Calculations with GPAW at the LDA level are used to find the thickness of a film with (0001) faces at which Mg (hcp) has a work function of 3.815 eV ± 0.006 eV. Crystal structures were relaxed with PBEsol before these calculations. No runs are provided outside the set 7.7, 10.3, 12.8 and 15.4 Å.

The first run, at 10.3 Å, gives 3.890 eV.

Since the result exceeds the target and one run cannot show the trend, 7.7 Å is tried next. Result: 3.930 eV.

Since the last step went the wrong way, 12.8 Å is tried on the other side. Result: 3.841 eV.

The last step moved in the right direction but not far enough. The next run, at 15.4 Å, gives 3.814 eV.

The result matches 3.815 eV within the tolerance. The search ends after four runs.